Using SIESTA 5.4.2 with PBEsol, the band gap is calculated for one of 10 crystals that contain selenium after another, until one comes within 0.050 eV of 0.224 eV. The formation energy of each candidate comes from earlier calculations and is collected in the following table.

| candidate | formation energy (eV/atom) |
|---|---|
| TeSe5 (C2) | 0.01 |
| Cd4Te3Se (P6_3mc) | −0.38 |
| Cd2SeS (P4/mmm) | −0.54 |
| SnPb4Se5 (I-4m2) | −0.33 |
| Ba2GeTe2Se2 (P2_1/m) | −1.30 |
| Mg3ZnCd2Se3S3 (Cm) | −0.97 |
| Pt3Te3SeS2 (R3) | −0.32 |
| Cu2Ag2TeSe (P4mm) | 0.03 |
| Mg2TeSe (P-6m2) | −1.05 |
| Zn4TeSe3 (P-43m) | −0.49 |

In earlier results for crystals that contain selenium, the ones with a higher formation energy mostly had a smaller band gap. This serves as a guide for the search.

First up is Cd4Te3Se, with a result of 0.668 eV.

That is too high, so the next candidate has a higher formation energy: TeSe5, with 0.01 eV/atom. It gives 0.229 eV.

The result falls within the tolerance, so this crystal is the answer and no more candidates need checking.